The lattice parameter c of AlCuRuW (Pmmm) depends on the pressure. We look for the pressure that gives 4.3666 Å, within 0.0030 Å. For this we run PBE calculations in VASP 6.6.1. The calculations can be done only at 0, 2.5, 5 and 7.5 GPa.

At 0 GPa, the first run gives 4.3879 Å.

The result so far is too high. We know that pressure usually shortens the lattice parameters. So the next run uses 5 GPa. It gives 4.3477 Å.

A linear estimate from the last two runs points to about 2.6 GPa. We take the nearest setting, 2.5 GPa. The result is 4.3672 Å.

The result agrees with 4.3666 Å within the tolerance. The search ends after three runs.